Crystals of the WC type selected by their lattice parameter c

Using PBEsol in the unnamed plane-wave code, we calculate the lattice parameter c of 15 crystals of the WC type one at a time until one reaches 3.969 Å, within 0.070 Å. We start from the mean atomic mass of the candidates, which is known and listed here.

| candidate | mean atomic mass (u) |
|---|---|
| CuPt | 129.31 |
| InN | 64.41 |
| SiC | 20.05 |
| WP | 107.41 |
| AgIr | 150.05 |
| CoAg | 83.40 |
| NiCu | 61.12 |
| RhW | 143.38 |
| HfTe | 153.05 |
| RuSi | 64.58 |
| LuTe | 151.28 |
| AgPt | 151.48 |
| PtRu | 148.07 |
| ErTa | 174.10 |
| AlCu | 45.26 |

For crystals of the WC type, earlier results indicate that the lattice parameter c is mostly larger where the mean atomic mass is higher. This relation helps in choosing which candidate to try.

The search starts with NiCu, whose lattice parameter c is found to be 4.096 Å. Since the value is too high, we move to a crystal with a lower mean atomic mass, namely AlCu at 45.26 u. Its result is 4.033 Å. That crystal meets the target within the tolerance, so the search concludes here, having taken two runs.